The question here is at which biaxial strain in the (001) plane the mean nearest-neighbour distance of Y4Al4SiGe3 (Amm2) reaches 2.7874 Å, within 0.0030 Å. Calculations with PBEsol in GPAW answer it. Since the calculations can only be done at 0, +1, +2 and +3 %, the question really comes down to which of these settings gets closest.

At 0 %, the starting point, the result is 2.7537 Å. The current result is too low, and stretching a crystal usually moves its atoms apart. Putting those two together, the next setting to try was +2 %. It gave 2.7791 Å. Drawing a straight line through the last two results puts the target at roughly +2.7 %. The closest setting I could use is +3 %, and it gives 2.7926 Å. Between +2 % and +3 % there is no setting left to try, and neither result is within the tolerance of the target. The target, 2.7874 Å, lies between them. The nearest result is that of +3 %, 2.7926 Å, and a linear interpolation puts the crossing at about +2.6 %.

The table below collects all of these runs, in the sequence in which they were carried out.

| strain (%) | mean nearest-neighbour distance (Å) |
|---|---|
| 0 | 2.7537 |
| 2 | 2.7791 |
| 3 | 2.7926 |